Minimum direct gap among crystals of space group R3m

We look for a crystal with a minimum direct gap of 0.47 eV, allowing 0.09 eV. There are 13 candidates, all crystals of space group R3m. The calculations use PBE in CP2K, one candidate at a time. The structures come from an earlier relaxation with PBEsol. Known values of the mean atomic mass for all candidates:

\begin{tabular}{lr}
\hline
candidate & mean atomic mass (u) \\
\hline
BaAlInO4 & 49.02 \\
Zn3CdHgS5 & 66.94 \\
BaTiO3 & 46.64 \\
ScAlN2 & 24.99 \\
ZnS & 48.72 \\
ScGaN2 & 35.67 \\
HfFe2MoSb2 & 104.94 \\
LiCd5O3F5 & 50.86 \\
Si2C3 & 18.44 \\
AlIn2B2P5 & 43.31 \\
GePbTeS & 109.87 \\
ScInN2 & 46.95 \\
Al3Ga2As3P2 & 50.71 \\
\hline
\end{tabular}

Earlier results for crystals of space group R3m help here. In these, the minimum direct gap is mostly smaller when the mean atomic mass is higher. The calculation for BaTiO3 comes first. It gives a minimum direct gap of 2.69 eV. The result is above the target. We pick a crystal with a higher mean atomic mass. This is GePbTeS, at 109.87 u. It gives 0.40 eV. The result meets 0.47 eV. This is the crystal we sought, found after two runs.